The aim here is a lattice parameter c of 6.881 Å for AlAgS2 (P3m1), accurate to 0.004 Å, and the setting to vary is the share of S replaced by Se. All runs use r2SCAN0 in the unnamed code. The calculations are limited to a fixed set of settings, namely 0, 5.56, 12.5 and 25 %, and no values in between are available.

Starting at 12.5 %, we find 6.889 Å. That is too high, and from one run we cannot tell which way to go. So we try 0 % as well, which gives 6.852 Å.

The target is enclosed by the runs at 0 % and 12.5 %. A run at 5.56 %, between the two, gives 6.868 Å. Between the neighbouring settings 5.56 % and 12.5 % the result passes the target of 6.881 Å, yet neither run falls within the tolerance. The best we have is 12.5 %, which gives 6.889 Å. If we interpolate linearly, the target corresponds to about 9.9 %.